Search over biaxial strain in the (100) plane for a chosen in-plane stress of CrWSi2Ge2 (Amm2)

The question for this entry: at which biaxial strain in the (100) plane does the in-plane stress of CrWSi2Ge2 (Amm2) reach 6.19 GPa, within 0.70 GPa? We answer it with PBE calculations in the unnamed code. Only -2, -1, +1 and +2 % are available as settings for a run.

At -1 % the result is -4.72 GPa. Our last value was too low, and since more stretching needs more tensile stress, we know where to look next. The run at +1 % gives 4.12 GPa. Right direction, too small a step. So we continue to +2 % and get 7.72 GPa. We stop here with no setting that works. The results for +1 % and +2 % lie on either side of 6.19 GPa, and these two settings are next to each other, so there is nothing in between to try. Neither is within the tolerance. The closest is +2 %, giving 7.72 GPa, and a straight line between the two results crosses the target at about +1.6 %.